This search looks through 13 crystals of space group P3m1 for an elastic constant C11 of 253.78 GPa, within 10.00 GPa. I ran PET-MAD-S 1.6 calculations in UPET for one candidate after another.

I start from the mean nearest-neighbour distance of the candidates, which earlier calculations have already determined. The values are listed below.

| candidate | mean nearest-neighbour distance (Å) |
|---|---|
| Mo3Si5C8 | 1.91 |
| YScAlN3 | 2.22 |
| YAl3In2N6 | 2.17 |
| K2Pb2SbP | 3.04 |
| ScAlIn4N6 | 2.07 |
| AlCu2Ag | 2.52 |
| Nb4As3C | 2.51 |
| TaSi2C3 | 1.92 |
| Al2GaBi3 | 2.76 |
| AlB5As2P4 | 1.97 |
| HfMoCN | 2.19 |
| Ga5InSb4As2 | 2.57 |
| YZnAgP2 | 2.58 |

Among crystals of space group P3m1, earlier results indicate that a larger mean nearest-neighbour distance usually comes with a lower elastic constant C11. This tells me which candidate to try.

I began with TaSi2C3, whose elastic constant C11 I calculated as 407.23 GPa. The result is above the target. Next came YScAlN3, with a larger mean nearest-neighbour distance of 2.22 Å, which gave 355.87 GPa. From a straight line through the last two results, the target lies at a mean nearest-neighbour distance of about 2.82 Å. The run for Al2GaBi3, the nearest remaining candidate at 2.76 Å, gave 82.00 GPa. By a linear estimate from the last two results, the target corresponds to a mean nearest-neighbour distance near 2.42 Å. The closest candidate left is Nb4As3C, at 2.51 Å. It gave 271.64 GPa. A straight line through the last two results puts the target at a mean nearest-neighbour distance of about 2.53 Å. Of the remaining candidates, AlCu2Ag comes nearest (2.52 Å), and it gave 212.14 GPa. The search closes without a match. Judging by the guiding rule and what I have computed so far, the mean nearest-neighbour distance of the wanted crystal should be between 2.51 Å and 2.52 Å. Among the candidates I have not yet tried, none lies in this window. The nearest value I obtained was Nb4As3C's, at 271.64 GPa.